Search over 12 crystals that contain selenium for a formation energy of -0.8555 eV/atom, within 0.0200 eV/atom. One revPBE+D3(BJ) calculation per candidate, run in CP2K 2026.2.

The mean atomic mass is already known for every candidate:

```
candidate           mean atomic mass (u)
LiGaSe2 (Ima2)                     58.65
Hg4Te3Se (P-43m)                  158.02
In2Se3 (P3m1)                      93.31
Cd2PbSe2S (I-4m2)                 103.67
CdSe (wurtzite)                    95.69
In2Se3 (R-3m)                      93.31
TeSe (zinc blende)                103.29
Cd5Hg3Se4S4 (R3m)                 100.50
InPbSe2 (P4/mmm)                  119.99
Zn2Hg2SeS3 (P3m1)                  88.39
CdPbTeSe (P3m1)                   131.55
Cd4Te3Se (P-43m)                  113.93
```

In earlier results for crystals that contain selenium, mean atomic mass and formation energy mostly rise together: a higher mean atomic mass goes with a higher formation energy. The next candidate is chosen on that basis.

1. The search starts at In2Se3 (P3m1), which gives a formation energy of -0.1943 eV/atom.
2. Above target. Next is LiGaSe2, with a lower mean atomic mass of 58.65 u: -0.8537 eV/atom.

The result is close enough to -0.8555 eV/atom, and the search ends with this crystal.